# Electron affinity across films with (010) faces: progress toward a match

Which of 14 films with (010) faces has an electron affinity of 3.092 eV, within 0.090 eV? To answer this, we calculated the electron affinity of the candidates one at a time, with PBE in GPAW. The geometries entering these calculations come from an earlier relaxation with r2SCAN. As a starting point, the band gap of each candidate, obtained in earlier calculations, is given in the table below.

\begin{tabular}{lrrr}
\hline
candidate & crystal structure & film & band gap (eV) \\
\hline
ZrGeO4(010) & Cmmm & 13.4 Å & 1.287 \\
RbO(010) & Immm & 11.9 Å & 1.088 \\
CaC2(010) & C2/c & 4.1 Å & 3.380 \\
Al4GaAs5(010) & Cm & 8.0 Å & 1.165 \\
AlGaIn2P4(010) & Cm & 8.1 Å & 1.436 \\
In3SbP2(010) & Imm2 & 19.3 Å & 0.330 \\
Ga3Sb2As(010) & Imm2 & 12.7 Å & 0.365 \\
GeSnTe2(010) & Cm & 12.9 Å & 0.657 \\
SiGe3(010) & Imm2 & 19.6 Å, H-capped & 0.293 \\
GaAlSb2(010) & Pmc2\_1 & 22.5 Å & 0.626 \\
Ta2O5(010) & Cmmm & 13.1 Å & 0.795 \\
Ga3Sb2P(010) & Imm2 & 6.2 Å & 0.160 \\
CaCl2(010) & Pnnm & 13.0 Å & 5.250 \\
MgZn2Se3(010) & Imm2 & 18.3 Å & 1.934 \\
\hline
\end{tabular}

Earlier results for films with (010) faces show that those with a larger band gap mostly have a smaller electron affinity, and this was used to guide the choice of candidates.

Our starting point was In3SbP2(010), for which the calculation gave 4.250 eV. With the value above the target, we moved to MgZn2Se3(010), whose band gap of 1.934 eV is larger, and found 4.074 eV. The result was too high. We therefore chose a candidate with a larger band gap, CaC2(010) with 3.380 eV, and obtained 2.514 eV. After three runs, the search closes without finding the crystal it was looking for. The rule behind the search, applied to the results so far, calls for a band gap between 1.934 eV and 3.380 eV, but no candidate that remains untried lies within those bounds. Of the crystals computed, CaC2(010) came closest, with 2.514 eV.